A density of 4.896 g/cm³, within 0.100 g/cm³, is the target for a search among 14 crystals that contain titanium. Each candidate is calculated in turn with MACE-MPA-0+D3(BJ) in MACE. Each candidate is listed below with its known mean atomic mass.

| candidate | structure | mean atomic mass (u) |
|---|---|---|
| Ti3SnO8 | Immm | 33 |
| TiBr2F2 | Cmmm | 49 |
| Ba2HfTiO6 | Pmm2 | 60 |
| BaTi2PbO6 | Amm2 | 54 |
| HfTiAs2Br2 | Pm | 89 |
| ScTiO3 | Pmn2_1 | 28 |
| Hf2TiSnO8 | P2 | 54 |
| MgTiO3 | R3c | 24 |
| KLaTi2O6 | P4/mmm | 37 |
| Ti2Ni2SiGe | P-4m2 | 52 |
| ZrHf2TiO8 | C222 | 52 |
| HfTi2GeO8 | Pmm2 | 40 |
| ZrTiPb2O6 | Amm2 | 65 |
| Ba2TiPbO6 | Amm2 | 63 |

Among crystals that contain titanium, a higher mean atomic mass has mostly gone with a higher density in earlier results. The choice of candidate is guided by this. For ZrHf2TiO8, the first candidate, a density of 6.349 g/cm³ is obtained. As the last value lies above the target, KLaTi2O6, with a lower mean atomic mass of 37 u, follows. It yields 5.129 g/cm³. A linear estimate from the last two results places the target at a mean atomic mass near 34 u. The closest remaining candidate is Ti3SnO8, at 33 u, which yields 4.924 g/cm³. This result is close enough to 4.896 g/cm³, and the crystal is taken as the one sought. In total, three runs were made.